I searched for the strain along [100] under uniaxial stress at which the transverse strain of MgAl2Ga2CdO8 (Imm2) comes to -0.6 %, with a tolerance of 0.1 %, running PBEsol in VASP. My runs are limited to -2, -1, +1 and +2 %, with nothing in between.

First I tried -2 %. That gives 0.6 %. At this point the value is too high. Since a crystal that is stretched in one direction usually shrinks across it, I moved to +1 %, which gave -0.3 %.

Linearly, the last two runs point to about +2.0 %. I used +2 %, the nearest available setting, which comes out at -0.6 %. Since this is within the tolerance, I ended the search here.